Search for the pressure that gives TiIr3 (Cu3Au type) a target volume per atom

Target: a volume per atom of 14.110 Å³ for TiIr3 (Cu3Au type), within 0.020 Å³, reached by adjusting the pressure. Each run is an r2SCAN calculation in the unnamed plane-wave code. The available settings are limited to 0, 2, 4, 6 and 8 GPa.

At 0 GPa, the first result is 14.276 Å³.

The value so far is too high. Since pressure lowers the volume per atom, 4 GPa was run next. It gave 14.103 Å³.

The target of 14.110 Å³ is met within the tolerance. The search is complete after two runs.

For exactly 14.110 Å³, interpolation gives about 3.84 GPa.